### Minimum direct gap across a set of crystals that contain cadmium

Which of 11 crystals that contain cadmium has a minimum direct gap of 2.4 eV, within 0.1 eV? The minimum direct gap is calculated with HSE03 in the unnamed plane-wave code, one candidate at a time. All calculations start from structures relaxed with PBE.

The known mean atomic mass of the candidates is as follows.

```
candidate   structure  mean atomic mass (u)
CdSe         wurtzite                    96
CdTe         wurtzite                   120
Cd6TeSe4S        P3m1                    96
Mg2ZnCdO4         R3m                    36
CdCu2GeSe4      I-42m                    79
MgCd2SnO4        P4mm                    54
Mg3CdO4          P3m1                    31
CdS          wurtzite                    72
CdHg5S6            Pm                   109
Zn3CdO4          P3m1                    47
SrCd2P2         P-3m1                    75
```

Earlier results for crystals that contain cadmium show that those with a higher mean atomic mass mostly have a smaller minimum direct gap. This trend guides the choice of candidates. The search begins with CdCu2GeSe4. Its minimum direct gap is 0.5 eV. This is too low, so a crystal with a lower mean atomic mass is next: Mg3CdO4, with a mean atomic mass of 31 u. It gives 2.4 eV. The crystal matches the target value 2.4 eV within the tolerance, which ends the search.